### Which pressure gives MoSnS4 (Imma) the wanted density

The aim was to find the pressure at which the density of MoSnS4 (Imma) reached 4.433 g/cm³, within 0.010 g/cm³. Calculations with WC in SIESTA were used. Runs were possible only at 0, 0.5, 1 and 1.5 GPa.

The search started at 0 GPa, which gave 4.239 g/cm³. It is known that pressure raises the density. Because the current value was too low, 1 GPa was chosen next. It gave 4.371 g/cm³.

From a straight line through the last two points, the target lay at about 1.47 GPa. A run at the nearest available setting, 1.5 GPa, returned 4.431 g/cm³. The tolerance was met at this point, and the search for 4.433 g/cm³ was complete.